For NaNbO3 (R-3), the biaxial strain in the (0001) plane is to be found at which the strain normal to the plane equals -1.2 % within 0.1 %. Runs are made with r2SCAN in the unnamed plane-wave code. No settings other than -2, -1, +1 and +2 % are available for runs.

The search is begun at -1 %, where 0.6 % is found.

A value that is too high has been obtained up to this point. Given that a crystal that is stretched in a plane usually gets thinner across it, the next run is made at +2 %. The result is -1.2 %. The tolerance is met, and no further runs are needed. In all, two runs were made.